## Which of the crystals of two elements has the wanted band gap: work so far

The question is which of 14 crystals of two elements has a band gap of 3.08 eV, within 0.20 eV. We calculate the band gap with HSEsol in VASP 6.6.1, one candidate at a time. Before these calculations, the structures had already been relaxed with HSE06. The mean atomic mass is already known for each candidate and is listed in the table below.

```
candidate	structure	mean atomic mass (u)
AlN	wurtzite	20.49
BaS	NiAs type	84.70
MgS	wurtzite	28.18
ZrO2	P4_2/nmc	41.07
Ga2O3	Pbcn	37.49
SiO2	rutile	20.03
BaO	NiAs type	76.66
SiO2	P4_12_12	20.03
SiC	P6_3mc	20.05
SnO2	rutile	50.24
FeSi	P2_13	41.97
SiN2	Pa-3	18.70
GeC	P6_3mc	42.32
ZnTe	wurtzite	96.49
```

We let earlier results guide the search. For crystals of two elements, those with a higher mean atomic mass have mostly shown a smaller band gap.

The first candidate is Ga2O3, and its band gap comes out as 4.25 eV.

The result is above the target, which points to a crystal with a higher mean atomic mass. Next is SnO2 (50.24 u), giving 2.83 eV.

From a linear estimate through the last two points, the target corresponds to a mean atomic mass near 48.00 u. The closest candidate left is GeC, at 42.32 u, which yields 2.96 eV.

This time the result is within the tolerance: GeC has 2.96 eV, found after three runs.